Goal: find the biaxial strain in the (001) plane at which Zn3P2 (Ia-3) has a density of 4.75 g/cm³, within 0.01 g/cm³. We use PET-MAD-S 1.6+D3(BJ) calculations in UPET 0.3.1. Values are available at 0, +1, +2 and +3 %. Other settings have no entries.

We start at +2 %. This gives 4.71 g/cm³. The value so far is too low. Since stretching a crystal usually lowers its density, the next run uses +1 %. It gives 4.76 g/cm³.

The result is within the tolerance, so no further run is needed. The runs can be interpolated. This puts exactly 4.75 g/cm³ at about +1.20 %.